This entry records the search for the biaxial strain in the (0001) plane at which the mean nearest-neighbour distance of ZnCdTe2 (P3m1) reaches 2.7151 Å, within 0.0010 Å. Each run is a PET-OMat-S calculation performed in UPET 0.3.1. Calculations are available only at the following settings: -2.4, -1.6, -0.8 and 0 %.

At 0 %, the initial calculation yields 2.7296 Å. So far the result is too high. It is known that stretching a crystal usually moves its atoms apart. The search therefore moves to −0.8 %, which yields 2.7222 Å. From the last two runs, a linear estimate puts the target at about −1.57 %. Of the settings available, −1.6 % lies closest, and there the result is 2.7147 Å. This value meets the target of 2.7151 Å within the tolerance, which concludes the search.